Using SevenNet-0 in SevenNet, we search for the biaxial strain in the (0001) plane that gives Zr2HfN3 (P-3m1) a volume per atom of 12.201 Å³, within a tolerance of 0.010 Å³. In this set of calculations, runs are possible at -1, 0, +1 and +2 % and nowhere in between.

A first run at 0 % comes out at 12.101 Å³. So far the result is too low. We know that stretching a crystal usually gives it more volume. That points us to +2 %, and this run gives 12.287 Å³.

Going by a straight line through the two latest runs, the target sits at about +1.1 %. We run at +1 % and obtain 12.195 Å³. That meets the target, so we stop after three runs.